Matching a target band gap within a set of crystals of space group I-4

The question is which of 9 crystals of space group I-4 has a band gap of 1.669 eV, within 0.100 eV. The band gap is calculated for one candidate at a time with mBJ in VASP 6.6.1. The atomic positions and cell shapes were taken from a prior PBEsol relaxation. Here is the mean atomic mass of every candidate, which is already available.

```
candidate	mean atomic mass (u)
RbK2TaO8	39.4
ScNO4	20.5
AlPO4	20.3
HfSiGeSnO8	43.8
LiAuRe2O8	58.7
AlGa4P5	46.1
MgZn4O5	36.6
Zr2HfGeO8	46.8
HfGe2SnO8	47.5
```

In crystals of space group I-4, the mean atomic mass and band gap have tended to move in opposite directions in earlier results: a higher mean atomic mass mostly means a smaller band gap. That guides the search. The first candidate is AlPO4, with a band gap of 9.091 eV. That is too high, so the next candidate should have a higher mean atomic mass: HfGe2SnO8, with 47.5 u. It gives 4.044 eV. Too high, so the next choice is LiAuRe2O8, whose mean atomic mass is higher at 58.7 u. The result is 1.608 eV. With 1.608 eV, LiAuRe2O8 is within tolerance, and the search stops after three runs.